**Finding the share of S replaced by Te that gives HfS2 (single layer) a chosen lattice parameter a**

This section describes a search for the share of S replaced by Te that brings the lattice parameter a of HfS2 (single layer) to 3.9445 Å, within a tolerance of 0.0200 Å. All runs used r2SCAN in VASP 6.6.1. The setting can take only the values 0, 12.5, 50, 87.5 and 100 %, and no other values were available for the calculations.

A first run at 12.5 % gives 3.6778 Å. The value is below the target. Since one run alone cannot tell us which way to go, we tried 87.5 % next and obtained 3.9531 Å. The result falls within the tolerance, which completes the search after two runs. If one interpolates between the runs, 3.9445 Å is reached exactly at roughly 85.2 %.